Finding the pressure that gives Y2InCu3O6 (C2/m) a chosen minimum direct gap

For Y2InCu3O6 (C2/m), we look for the pressure at which the minimum direct gap comes to 2.087 eV, within 0.010 eV. Each run is a calculation with LDA in GPAW 26.7.0. Before these calculations, the structures had been relaxed with another method, r2SCAN. Calculations are available only at the following settings: 0, 4, 8 and 12 GPa.

The first run, at 0 GPa, gives 1.904 eV.
Since the first run already sat at one end of the range of settings and its value was too low, the remaining candidates all lie on one side of it. Of these, 8 GPa comes next, and it gives 2.091 eV.
This lies close enough to the target, and we stop here.